Target: elastic constant C13 of 11.38 GPa, tolerance 2.00 GPa. Candidates: 8 crystals that contain fluorine. Method: PBEsol. Program: GPAW. Calculations are made one candidate at a time. Table: volume per atom of each candidate, taken from earlier calculations.

```json
[
  {"candidate": "YH2F (P4/mmm)", "volume per atom (Å³)": 19.210},
  {"candidate": "GaF3 (R-3c)", "volume per atom (Å³)": 11.817},
  {"candidate": "InF3 (R-3c)", "volume per atom (Å³)": 14.962},
  {"candidate": "HfMoN2F2 (P-4m2)", "volume per atom (Å³)": 10.774},
  {"candidate": "BaCdF4 (R-3m)", "volume per atom (Å³)": 16.110},
  {"candidate": "BaGeF6 (R-3m)", "volume per atom (Å³)": 13.836},
  {"candidate": "BaNaVF6 (P312)", "volume per atom (Å³)": 16.382},
  {"candidate": "CsRbSnF6 (P3m1)", "volume per atom (Å³)": 18.048}
]
```

The choice is guided by earlier results for crystals that contain fluorine: in these, the elastic constant C13 is mostly lower where the volume per atom is larger.

For BaCdF4, the first crystal calculated, the elastic constant C13 comes out as 66.41 GPa. Above target. Selecting a larger volume per atom: CsRbSnF6, volume per atom 18.048 Å³, result 14.54 GPa. From a linear estimate, the target corresponds to a volume per atom near 18.166 Å³. YH2F, with 19.210 Å³, is the nearest remaining choice and gives 6.33 GPa. Search terminated without result. From the results so far and the search rule, the sought crystal should have a volume per atom between 18.048 Å³ and 19.210 Å³. None of the untried candidates falls in this interval. Closest value obtained: 14.54 GPa, for CsRbSnF6.